Here is how I found the thickness of a film with (001) faces at which CoRh (C2/m) has a mean nearest-neighbour distance of 2.5093 Å, to within 0.0030 Å. All runs were done with PBEsol in the unnamed plane-wave code. Runs are possible only at 3.9, 7.9, 11.8 and 15.8 Å, so that is the set of settings to choose from.

The first setting was 3.9 Å, with a result of 2.4530 Å. Because the run at the end of the range already gave too low a value, the remaining candidates all lay on one side of it. Of those, 11.8 Å was next, and it gave 2.5027 Å. That step went the right way but not far enough, so I went further on to 15.8 Å, which gave 2.5090 Å. Since this lies within the tolerance, the search was complete after three runs.